Target volume per atom of Ba2FeMoO6 (Fm-3m): scan over pressure

The volume per atom of Ba2FeMoO6 (Fm-3m) was to be brought to 13.346 Å³, within 0.030 Å³, by choice of the pressure. The runs used MACE-MPA-0 in MACE 0.3.16. The set of settings was fixed in advance at 0, 1.5, 3, 4.5 and 6 GPa, so runs could be made at these values only.

The first run, at 0 GPa, gave 13.819 Å³. Because pressure lowers the volume per atom and the value so far was too high, the setting 3 GPa was tried next. It gave 13.496 Å³. A linear estimate from the last two runs put the target at about 4.4 GPa. The run was made at 4.5 GPa, the nearest available, and gave 13.356 Å³. That met the target of 13.346 Å³ within the tolerance, so the search stopped.